At what pressure does the band gap of V2Zn2O7 (C2/m) come to 1.90 eV, give or take 0.02 eV? This search answers the question with LDA calculations run in CP2K 2026.2. The structures were not relaxed with the method used for these calculations. They come from an earlier relaxation with PBE. Runs are available at 0, 3, 6 and 12 GPa and at no other settings.

We begin at 0 GPa and obtain 2.16 eV. With the first run at a limit of the range and its value too high, the remaining choices all lie on one side. The run at 3 GPa yields 1.91 eV. The result is close enough to the target of 1.90 eV, and no further runs are needed.